Goal: the share of As replaced by P at which the lattice parameter c of Ga3CuAs2Te2 (P-4m2) reaches 11.62 Å, within 0.01 Å. Calculations use PBEsol in VASP. Calculations can be done for 0, 25, 50, 75 and 100 % and for no other settings.

Run 1, at 0 %: 11.72 Å. An extreme setting was used for the first run. The value it gave was too high. The search can only move one way from there. 25 % came next. It gave 11.67 Å. A straight line through the last two runs reaches the target at about 50 %. The nearest available setting is 50 %. It gives 11.63 Å. The target was 11.62 Å. This result is within the tolerance. No further runs are needed.